For AlGa5N6 (P31m), the biaxial strain in the (0001) plane is varied until the volume per atom reaches 11.70 Å³ within 0.02 Å³. Each run is a PBE calculation in VASP. No values are stored for settings other than -0.75, 0, +0.75 and +1.5 %.

At 0 %, the starting run gives 11.57 Å³.

So far the result is too low, and stretching a crystal usually gives it more volume. This points to +0.75 % as the next setting. It gives 11.71 Å³. This meets the target: at +0.75 % the value is 11.71 Å³, close enough to 11.70 Å³, after two runs in all.